The aim is a mean nearest-neighbour distance of 2.2243 Å (within 0.0300 Å) among 12 crystals that contain sulfur. PBEsol calculations in Quantum ESPRESSO treat one candidate at a time.

The table below lists the known mean atomic mass of every candidate.

| candidate | mean atomic mass (u) |
|---|---|
| Mg3Se2S (P3m1) | 43.82 |
| SnS2O6 (Pa-3) | 30.98 |
| Pb5Te2Se2S (R3m) | 148.12 |
| ScAl2InS6 (Cm) | 40.61 |
| AlGaCu2S4 (I-4) | 44.00 |
| CaPbS2 (P4/mmm) | 77.85 |
| ZnSnPbS3 (P3m1) | 81.24 |
| CaZrAu2S4 (Pc) | 81.69 |
| Zn5TeS4 (I-4m2) | 58.27 |
| GeS2 (I-42d) | 45.58 |
| ZnPb3S4 (Pm-3m) | 101.90 |
| ReTeS (F-43m) | 115.29 |

Within crystals that contain sulfur, previous results link a higher mean atomic mass mostly to a larger mean nearest-neighbour distance. The next candidate is chosen with this in mind.

1. The calculation for Pb5Te2Se2S comes first and returns 3.0711 Å.
2. Since the value is too high, CaPbS2 is tried next, having a lower mean atomic mass of 77.85 u. It yields 2.8887 Å.
3. A lower mean atomic mass is needed, and SnS2O6 (30.98 u) is calculated next, returning 1.6079 Å.
4. From a straight line through the two latest points, the target lies near a mean atomic mass of 53.54 u. We calculate Zn5TeS4, at 58.27 u, and obtain 2.3607 Å.
5. Following a straight line through the last two results points to a mean atomic mass of roughly 53.33 u. The nearest candidate, GeS2 with 45.58 u, gives 2.2311 Å.

Matching the target of 2.2243 Å, this crystal is the one sought, found after five runs.